**Search over biaxial strain in the (0001) plane for a set volume per atom in B2PN (R3m)**

The target is a volume per atom of 8.881 Å³ for B2PN (R3m), with a tolerance of 0.020 Å³. The setting varied is biaxial strain in the (0001) plane. Each run is a PET-OMAD-S calculation in UPET 0.3.1. The settings that can be computed are -1.5, -0.75, 0, +0.75 and +1.5 %.

The search starts at 0 %. The result there is 8.675 Å³.

A value that is too low calls for a change of setting. It is known that stretching a crystal usually gives it more volume. This points to +0.75 %. With +0.75 %, the value is 8.783 Å³.

A straight line through the last two runs reaches the target at about +1.43 %. The nearest available setting is +1.5 %. It gives 8.893 Å³.

This is within the tolerance of the target. The search ends.